## Screening crystals that contain molybdenum by their density of states near the Fermi level

The task is to pick, from 17 crystals that contain molybdenum, one with a density of states near the Fermi level of 0.34 states/eV per atom, allowing 0.02 states/eV per atom either way. The density of states near the Fermi level of each candidate is calculated with r2SCAN+SOC in the unnamed code, one at a time. Before starting, it helps to look at the mean nearest-neighbour distance of the candidates, which earlier calculations have already provided.

| candidate | structure | mean nearest-neighbour distance (Å) |
|---|---|---|
| Ti2Pd3MoGe3 | Amm2 | 2.5396 |
| NbMo | CsCl type | 2.7881 |
| TiAl4Mo | Amm2 | 2.6691 |
| NbMo3N4 | P-6m2 | 2.1694 |
| GaMo2C | P6_3/mmc | 2.2728 |
| Ti3MoSi2 | Fmm2 | 2.5524 |
| HfTi2MoSi4 | Pm | 2.4862 |
| TaMoN2 | P6_3/mmc | 2.1925 |
| AlIrWMo | Pmmm | 2.6360 |
| TaWMo4 | Cmmm | 2.7376 |
| InMo3 | P4/mmm | 2.7474 |
| Pt3Mo | I4/mmm | 2.7450 |
| MoGeC2 | R3m | 1.9913 |
| Mo2P3 | P-6m2 | 2.3234 |
| Ta3Mo2 | R-3m | 2.7517 |
| Mo4C3 | Cmmm | 2.1458 |
| TaMo2SiC4 | P3m1 | 1.9882 |

Among crystals that contain molybdenum, earlier results show that the density of states near the Fermi level is mostly higher when the mean nearest-neighbour distance is larger. This guided which candidate we tried. We start with NbMo. Its density of states near the Fermi level is 0.55 states/eV per atom. Since we are above the target, we look for a smaller mean nearest-neighbour distance. For HfTi2MoSi4 it is 2.4862 Å, and the result is 0.49 states/eV per atom. That lies above the target, so we move to GaMo2C, which has a smaller mean nearest-neighbour distance of 2.2728 Å. The calculation gives 0.54 states/eV per atom. The result for GaMo2C moved away from the target, against the rule of thumb. So the mean nearest-neighbour distance is not all that counts, and we continue the search. We need to bring the value down, so the next crystal should have a smaller mean nearest-neighbour distance. We pick TaMo2SiC4 (1.9882 Å) and get 0.25 states/eV per atom. A straight line through the last two results puts the target at a mean nearest-neighbour distance of about 2.0765 Å. Of the candidates left, Mo4C3 comes nearest, with 2.1458 Å, and it gives 0.41 states/eV per atom. A linear estimate from the last two results points to a mean nearest-neighbour distance of roughly 2.0768 Å. Among the crystals not yet calculated, MoGeC2 is nearest at 1.9913 Å, and we obtain 0.36 states/eV per atom. This crystal is therefore the one we set out to find, with 0.34 states/eV per atom as the target, and no further candidates needed checking.